Question: which of 9 crystals that contain strontium has an elastic constant C11 of 56.97 GPa, within 3.00 GPa? The elastic constant C11 is calculated with GAM in VASP, one candidate at a time.

Each candidate's volume per atom, taken from earlier calculations:

\begin{tabular}{lrr}
\hline
candidate & structure & volume per atom (Å³) \\
\hline
SrB2C2 & I4/mcm & 12.0 \\
SrCa2SbN & P4/mmm & 25.9 \\
SrCa2AsN & P4/mmm & 24.4 \\
Sr2Au2AsP & P-6m2 & 25.4 \\
SrCa2S3 & P-3m1 & 25.2 \\
SrCa2Se3 & P-3m1 & 29.1 \\
SrCa2Te3 & P-3m1 & 36.2 \\
SrRhAs & P6\_3/mmc & 24.2 \\
SrIrAs & P6\_3/mmc & 24.2 \\
\hline
\end{tabular}

For crystals that contain strontium, earlier results suggest that the elastic constant C11 is mostly lower where the volume per atom is larger, so the choice follows the volume per atom.

Starting with SrCa2S3, the calculated elastic constant C11 is 98.17 GPa. To come down, the next choice is SrCa2Se3, whose volume per atom of 29.1 Å³ is larger. It gives 77.39 GPa. The result is too high. Next comes SrCa2Te3, whose volume per atom is larger (36.2 Å³). It gives 57.02 GPa. That matches the target of 56.97 GPa, so this is the crystal sought, found after three runs.